At what strain along [010] under uniaxial stress does the uniaxial stress of Y6GaInN8 (C2/m) reach -1.850 GPa, within 0.400 GPa? To be settled by LDA calculations in VASP 6.6.1. Possible settings for the runs: -1.6, -0.8, +0.8 and +1.6 % only.

At -1.6 % the result is -4.197 GPa. The result is too low, and more stretching needs more tensile stress. Moved to +0.8 % accordingly, which gives 1.852 GPa. Drawing a straight line through the last two points puts the target near -0.67 %. The closest setting on offer is -0.8 %. Result: -2.018 GPa. This is close enough to -1.850 GPa, so the search ends here, after three runs.